Target uniaxial stress for AlCuAgPt (Pmmm): search over the strain along [010] under uniaxial stress

We search for the strain along [010] under uniaxial stress that brings the uniaxial stress of AlCuAgPt (Pmmm) to -0.479 GPa ± 0.050 GPa. All runs use r2SCAN in VASP 6.6.1. The available settings are -1, -0.5, +0.5 and +1 %. No other settings can be run.

The search begins at -0.5 %, which gives -0.258 GPa.

So far the value is too high. We know that more stretching needs more tensile stress. The search therefore moves to -1 % and obtains -0.468 GPa. This is within the tolerance, so the search ends.